For PbZrO3 (Amm2), we want the biaxial strain in the (010) plane that gives a mean nearest-neighbour distance of 2.0950 Å within 0.0005 Å. Calculations with PBEsol in Quantum ESPRESSO settle this. Keep in mind that runs can be done only at -1, -0.5, 0, +0.5 and +1 %.

The first run, at 0 %, gives 2.0931 Å. Because stretching a crystal usually moves its atoms apart, a value that is too low calls for +1 % next. This run gives 2.0977 Å. A straight line through the last two runs reaches the target at about +0.41 %. The nearest available setting is +0.5 %, which gives 2.0952 Å. That is within the tolerance, which ends the search after three runs.